Among 13 crystals that contain tin, we seek one with an effective electron mass of 0.31 mₑ within 0.01 mₑ. The calculations use WC as implemented in SIESTA, one candidate at a time. Structural relaxation preceded these calculations and used r2SCAN.

The following table lists the minimum direct gap of every candidate from earlier calculations.

| candidate | minimum direct gap (eV) |
|---|---|
| BaSn2PbO6 (P4/mmm) | 1.46 |
| CaSn2PbO6 (I-42m) | 1.93 |
| KYSn2O6 (P4/mmm) | 2.07 |
| SnO2 (P6_222) | 1.83 |
| HfSiSn2O8 (Cmmm) | 2.03 |
| BaAg2SnS4 (I222) | 0.98 |
| WSnO5 (Cm) | 2.03 |
| Li8GeSnO8 (Amm2) | 3.28 |
| Ca3HfSnO7 (I4mm) | 3.38 |
| HfSn3O8 (C222) | 2.35 |
| La2Sn2O7 (Fd-3m) | 2.77 |
| Si4GeSnN8 (Pm) | 2.99 |
| Ge3Sn9O16 (C222) | 1.42 |

The choice of candidates follows a trend in earlier results for crystals that contain tin. There, a larger minimum direct gap mostly comes with a larger effective electron mass.

1. We compute Ca3HfSnO7 first and obtain 0.43 mₑ.
2. The value lies above the target, so we move to a smaller minimum direct gap. Si4GeSnN8 has 2.99 eV and gives 0.45 mₑ.
3. Si4GeSnN8 does not follow the trend. Its result moves away from the target, so the minimum direct gap is not the sole guide. The search goes on. Since the value is above the target, we try La2Sn2O7, with a smaller minimum direct gap of 2.77 eV. This gives 0.32 mₑ.

This lies within the tolerance, so this crystal is the one looked for.